Finding the share of As replaced by P at which AlGa4Sb3As2 (Cm) has a desired mean nearest-neighbour distance

The aim was to find the share of As replaced by P at which AlGa4Sb3As2 (Cm) attained a mean nearest-neighbour distance of 2.527 Å within 0.003 Å. Calculations were performed with PBE in the unnamed plane-wave code. Only the settings 0, 25, 50, 75 and 100 % were available for the calculations.

The starting point was 100 %, with a result of 2.508 Å. An extreme setting was used first, and its result was too low. This left settings on one side only. Of these, 50 % was calculated next, with a result of 2.526 Å. This value fell within the tolerance, so the search was concluded after two runs.